Selecting a crystal from crystals that contain tantalum by its formation energy

We search 12 crystals that contain tantalum for a crystal with a formation energy of -0.21 eV/atom, accepting deviations up to 0.04 eV/atom. Each candidate is calculated separately with PBEsol in Quantum ESPRESSO. The candidates are listed below together with their mean atomic mass, which is known beforehand.

```json
[
  {"candidate": "Ta2Co9W (R3m)", "mean atomic mass (u)": 89.68},
  {"candidate": "TiTa2VC4 (P2/m)", "mean atomic mass (u)": 63.59},
  {"candidate": "TaWMo (Amm2)", "mean atomic mass (u)": 153.58},
  {"candidate": "MgTaNbO6 (P4_2nm)", "mean atomic mass (u)": 43.79},
  {"candidate": "TaAlCu (Cmmm)", "mean atomic mass (u)": 90.49},
  {"candidate": "Ta2Nb2CN2 (I-4m2)", "mean atomic mass (u)": 83.96},
  {"candidate": "TaW2Mo (Cmm2)", "mean atomic mass (u)": 161.15},
  {"candidate": "Ta6WB7 (C2/m)", "mean atomic mass (u)": 96.09},
  {"candidate": "TaNbC2 (P-6)", "mean atomic mass (u)": 74.47},
  {"candidate": "TaRuWMo (F-43m)", "mean atomic mass (u)": 140.45},
  {"candidate": "Ta3Sb (Pm-3n)", "mean atomic mass (u)": 166.15},
  {"candidate": "ScTaMn4 (P-6m2)", "mean atomic mass (u)": 74.28}
]
```

In earlier results for crystals that contain tantalum, those with a higher mean atomic mass have mostly shown a higher formation energy too, and the selection of candidates relies on this.

1. The search starts with TiTa2VC4, whose formation energy is calculated to be -0.71 eV/atom.
2. To raise the value toward the target, a crystal with a higher mean atomic mass is chosen next: Ta2Co9W, at 89.68 u, which gives -0.20 eV/atom.

With this value inside the tolerance, the crystal sought has been found, and the search ends after two runs.